# Search among crystals that contain aluminium by band gap

Which of 14 crystals that contain aluminium has a band gap of 4.0 eV, within 0.1 eV, is determined by calculating the band gap for one candidate at a time with LDA in SIESTA. For each candidate, the formation energy has been obtained in earlier calculations. The values are as follows.

| candidate | structure | formation energy (eV/atom) |
|---|---|---|
| ZnAl | P4/mmm | 0.1179 |
| TiAlRh2 | P4/mmm | -0.9675 |
| InAlN2 | Pmc2_1 | -1.0963 |
| LiAlS2 | P3m1 | -1.2887 |
| AlGaIn3As5 | R3m | -0.2804 |
| Al3Ga3SbAs3P2 | Cm | -0.3810 |
| AlTlF4 | P4/mmm | -3.2685 |
| AlNiAgPt | Pmmm | -0.4293 |
| Sc4AlInN6 | Pm | -1.9792 |
| Al4As3P | Amm2 | -0.5196 |
| CdAl2O4 | spinel | -2.9568 |
| Ti4Al2BiSb | Pmm2 | -0.2204 |
| AlCd2AgS4 | I-42m | -0.7846 |
| AlGaIn6N8 | Cm | -0.5746 |

Among crystals that contain aluminium, a higher formation energy has mostly gone with a smaller band gap in earlier results. The choice of candidate is guided by this. Calculation of the first candidate, AlGaIn6N8, yields 0.5 eV. With the result too low, CdAl2O4 is calculated next, as its formation energy of -2.9568 eV/atom is lower. The value obtained is 2.9 eV. A lower formation energy is sought because the last value is too low. The candidate AlTlF4 (-3.2685 eV/atom) is taken and gives 4.0 eV. This result is close enough to 4.0 eV, and the crystal is taken as the one sought. In total, three runs were made.